We sought the biaxial strain in the (0001) plane at which Ga3AsP2 (P3m1) had a strain normal to the plane of 0.737 %, within 0.070 %, and answered the question with PBEsol in VASP 6.6.1. Only the settings -1.6, -0.8, +0.8 and +1.6 % were open to calculation.

The value obtained in the first run, at −0.8 %, was 0.360 %. Because a crystal that is stretched in a plane usually gets thinner across it, and the value up to this point was too low, −1.6 % was taken as the next setting. It yielded 0.739 %.

It fell within the tolerance, so the search stopped at this point. By interpolation between the runs, exactly 0.737 % corresponded to about −1.596 %.